This brief seeks the pressure that brings the mean nearest-neighbour distance of BaSrZrHfO6 (P2/m) to 2.183 Å within 0.002 Å, using r2SCAN in the unnamed plane-wave code. Calculations are restricted to 0, 2, 4, 6 and 8 GPa, with no values in between.

At 0 GPa, the first result is 2.219 Å. With the result too high and given that pressure usually brings the atoms closer together, the search moves to 4 GPa: 2.200 Å. From the last two runs, a linear estimate places the target at roughly 7.6 GPa. The run at 8 GPa, the nearest setting, yields 2.182 Å. This is within the tolerance, so the search ends.